**Selecting among crystals of space group P31m by formation energy**

Among 14 crystals of space group P31m, one with a formation energy of −1.81 eV/atom, within 0.06 eV/atom, is wanted. Calculations with PBE+D3(BJ) in the unnamed code treat one candidate at a time. Earlier calculations give the volume per atom of every candidate. These values are collected in the following table.

```
candidate       volume per atom (Å³)
Ga9In3Te2SeS9                  24.48
Zn6As3BrCl2                    24.23
Al5GaTl6Se9S3                  26.78
Ta5NbSe3O9                     14.28
Hf3Sn3TeSe5S6                  24.18
Ga12Te9Se2S                    28.36
Zn6Sb3BrCl2                    27.60
Zn6P3Br2Cl                     23.03
Al5GaIn6Se6S6                  25.12
Al2GaIn9Te3Se9                 29.83
Zn6Bi3BrCl2                    29.18
TaNbSeO3                       14.23
Ga12Te9SeS2                    28.09
Hf3Se5S                        23.91
```

Earlier results for crystals of space group P31m show that those with a larger volume per atom mostly have a higher formation energy. This trend guides the choice of the next candidate. The search starts with Ga12Te9Se2S. The result is −0.36 eV/atom. The result exceeds the target. We therefore turn to Ta5NbSe3O9, whose volume per atom of 14.28 Å³ is smaller. Its value is −1.81 eV/atom. This meets the target of −1.81 eV/atom within the tolerance. The crystal sought has been found after two runs.